We are looking among 13 point defects in crystals that contain silicon for one with a defect formation energy of 3.3 eV, give or take 0.3 eV. Each candidate is calculated separately with PBEsol in GPAW.

The table shows the outward shift of the neighbours of every candidate, taken from earlier calculations.

| candidate | crystal structure | defect | mean outward shift of neighbours (Å) |
|---|---|---|---|
| SiC | P6_3mc | C vacancy (site 2 of 2), cell of 31 atoms | -0.01 |
| SiGe2Sn | R3m | Si-on-Ge antisite (next to 3 Si and 1 Sn), cell of 28 atoms | -0.04 |
| SiGe | P-6m2 | Ge-on-Si antisite, cell of 36 atoms | 0.04 |
| SiGe5N8 | R-3m | Ge vacancy (6-fold site), cell of 27 atoms | 0.14 |
| Cr2MoSi6 | C222 | Cr-on-Mo antisite, cell of 36 atoms | -0.04 |
| Si5SnC6 | Pm | Si vacancy (site 3 of 5), cell of 23 atoms | 0.31 |
| Si4GeSn3 | R3m | Si vacancy (site 3 of 4), cell of 31 atoms | -0.25 |
| Si4Ge3Sn2C3 | P3m1 | Sn vacancy (4-fold site), cell of 35 atoms | 0.24 |
| WSi2 | I4/mmm | W-on-Si antisite, cell of 27 atoms | 0.02 |
| Si7SnC8 | Pm | Si vacancy (site 4 of 7), cell of 31 atoms | 0.17 |
| ZrCuSiP | P4/nmm | P vacancy, cell of 31 atoms | -0.02 |
| ZrSiC2 | R3m | Si vacancy, cell of 27 atoms | 0.47 |
| Rh3Si2 | P-3m1 | Rh vacancy (11-fold site), cell of 29 atoms | -0.06 |

The choice follows a trend seen for point defects in crystals that contain silicon. Earlier results show that a larger outward shift of the neighbours mostly comes with a higher defect formation energy.

The first candidate is the Ge vacancy in SiGe5N8, and its defect formation energy comes out as 7.7 eV. Above the target, so a smaller outward shift of the neighbours is next: the Rh vacancy in Rh3Si2 with -0.06 Å. Result: 1.1 eV. A straight line through the last two results puts the target at an outward shift of the neighbours of about 0.01 Å. The nearest remaining candidate is the W-on-Si antisite in WSi2, at 0.02 Å, and it gives 3.4 eV. This is the crystal we were after, found after three runs.